This search covers 12 crystals that contain manganese. The target is a Fermi velocity of 4.64 ×10⁵ m/s, within 0.10 ×10⁵ m/s, and each candidate gets its own WC run in FLEUR. Geometries were taken from an earlier relaxation with r2SCAN.

The table lists the known mean atomic mass of every candidate.

| candidate | mean atomic mass (u) |
|---|---|
| MnAu3 (Cu3Au type) | 161.46 |
| MnIr (Cmmm) | 123.58 |
| MnPt3 (Cu3Au type) | 160.04 |
| MnGa2 (P4/mmm) | 64.79 |
| Mn3Ge (Cu3Au type) | 59.36 |
| MnAl2 (P4/mmm) | 36.30 |
| MnInCo2 (Heusler) | 71.91 |
| MnCo2Sn (Heusler) | 72.88 |
| Mn2CoNi (P4/mmm) | 56.88 |
| MnCo (CsCl type) | 56.94 |
| MnCu3 (Cu3Au type) | 61.39 |
| Mn2FeCo (P4/mmm) | 56.16 |

Earlier results for crystals that contain manganese show that a higher mean atomic mass mostly goes with a higher Fermi velocity. This guides the choice.

The search begins with MnCu3. The result is 3.38 ×10⁵ m/s. The value is below the target. We move to a higher mean atomic mass and try MnIr (123.58 u), which gives 4.63 ×10⁵ m/s. That is the crystal we were after. The search ends.